The aim is a volume per atom of 21.912 Å³ for GaAgTeSe (P3m1), within 0.009 Å³. The strain along [0001] under uniaxial stress required is searched for with PBEsol in VASP. Calculations are available for -2.4, -1.6, -0.8 and 0 % only.

Starting at 0 %, a value of 21.960 Å³ is obtained. The result is too high, and stretching a crystal usually gives it more volume. The next setting is therefore -1.6 %, for which 21.888 Å³ is obtained. A linear estimate from the last two runs places the target at about -1.07 %, so the nearest available setting, -0.8 %, is used. It gives 21.933 Å³. The target of 21.912 Å³ falls between the results for -1.6 % and -0.8 %, which are adjacent settings, yet neither result is within the tolerance. -0.8 % comes closest, at 21.933 Å³. A straight line between the two results gives about -1.17 %.